Which of 10 films with (0001) faces has an ionisation energy of 9.34 eV, within 0.20 eV? This was determined by calculating the ionisation energy of one candidate at a time in VASP with PBEsol.

The following table lists the previously calculated mean nearest-neighbour distance of each candidate.

| candidate | crystal structure | film | mean nearest-neighbour distance (Å) |
|---|---|---|---|
| Al3GaO6(0001) | – | 9 Å, Ga at the surface | 1.8201 |
| Al2S3(0001) | R-3c | 10.9 Å | 2.3454 |
| MgTiO3(0001) | R-3 | 4.6 Å | 1.8990 |
| GaP(0001) | R-3m | 6.4 Å | 2.2452 |
| Li3Bi(0001) | P6_3/mmc | 16.9 Å | 2.7223 |
| Lu2O3(0001) | P-3m1 | 5.7 Å | 2.2276 |
| CO2(0001) | P3_221 | 6.1 Å | 1.3190 |
| RbSn3(0001) | P6_3/mmc | 10.7 Å | 3.2089 |
| Na3Sb(0001) | P6_3/mmc | 4.7 Å | 3.0434 |
| Si3N4(0001) | P6_3/m | 4.4 Å | 1.6710 |

Since earlier results for films with (0001) faces show that a lower ionisation energy is mostly found together with a larger mean nearest-neighbour distance, the candidates were chosen accordingly.

The search begins with Al2S3(0001). Its ionisation energy comes out as 6.97 eV.

Too low a value is obtained, so the search moves to a smaller mean nearest-neighbour distance. Si3N4(0001), at 1.6710 Å, gives 5.88 eV.

For Si3N4(0001), the result went the wrong way despite its mean nearest-neighbour distance. Other factors besides mean nearest-neighbour distance clearly play a part, so further candidates are calculated. As the result is below the target, CO2(0001) was chosen next for its smaller mean nearest-neighbour distance (1.3190 Å). This gives 9.21 eV.

The search therefore stops here, since this is the crystal that was sought.